## Locating the pressure at which InP (zinc blende) attains a given elastic constant C11

Using PBEsol in Quantum ESPRESSO, we determined the pressure required for the elastic constant C11 of InP (zinc blende) to equal 111.3 GPa within 1.0 GPa. Runs are available at 0, 2, 4 and 6 GPa and at no other settings.

An initial calculation at 0 GPa returned 94.9 GPa.

An extreme setting was used for the first run, and its value fell short of the target. The remaining candidates therefore all lay to one side of it. Moving to 4 GPa gave 111.3 GPa.

The result is within the tolerance, and no further runs were needed. In total the search took two runs.